## Finding a crystal with a target density among crystals that contain manganese

Here we search among 10 crystals that contain manganese for a crystal with a density of 7.343 g/cm³, give or take 0.300 g/cm³. Each candidate is calculated separately with PBEsol in VASP. The following table lists the candidates together with their mean atomic mass, which is already known.

```
candidate   structure  mean atomic mass (u)
MnFe6Ni        P4/mmm                    56
MnAgO2           R-3m                    49
MnFe6CoPt2       P4mm                    84
MnZnSb2        P4/nmm                    91
Mn2ZnO4        I4_1/a                    34
Mn2Ni9Pt         Cmmm                    69
Cs2MnH6         Fm-3m                    36
MnCoS          P4/nmm                    49
MnFePb4          I422                   157
MnFeNi3Ir3      P-4m2                   108
```

Earlier work on crystals that contain manganese shows a trend that helps here, since a higher mean atomic mass tends to come with a higher density. Following this trend, we can pick the next candidate more sensibly.

1. To get started, we calculate Mn2ZnO4 and obtain 5.346 g/cm³.
2. The result is too low. Following our rule, we turn to MnFe6Ni, which has a higher mean atomic mass of 56 u, and obtain 8.540 g/cm³.
3. The result is too high. Following our rule, we turn to MnAgO2, which has a lower mean atomic mass of 49 u, and obtain 7.217 g/cm³.

With this result we have found the crystal we were after, and no further calculations are needed. In total, the search for 7.343 g/cm³ took three runs.